Which of 10 crystals with the rock-salt structure has an elastic constant C11 of 136.29 GPa, within 10.00 GPa? To answer this, the elastic constant C11 is calculated for one candidate at a time with MS2 in GPAW 26.7.0. Known from earlier calculations, the mean nearest-neighbour distance of the candidates is as follows.

\begin{tabular}{lr}
\hline
candidate & mean nearest-neighbour distance (Å) \\
\hline
AgCl & 2.77 \\
PbSe & 3.06 \\
NiO & 2.09 \\
LaS & 2.93 \\
ZnO & 2.14 \\
PbS & 2.97 \\
PbTe & 3.22 \\
TaC & 2.22 \\
CeS & 2.82 \\
GeS & 2.69 \\
\hline
\end{tabular}

For crystals with the rock-salt structure, earlier results indicate that the elastic constant C11 is mostly lower where the mean nearest-neighbour distance is larger. This trend guides the choice. For the first candidate, PbTe, the elastic constant C11 comes out as 125.19 GPa. Since the result falls short of the target, the next candidate is PbSe, with a smaller mean nearest-neighbour distance of 3.06 Å. Its result is 134.74 GPa. With this value inside the tolerance, the search is complete after two runs.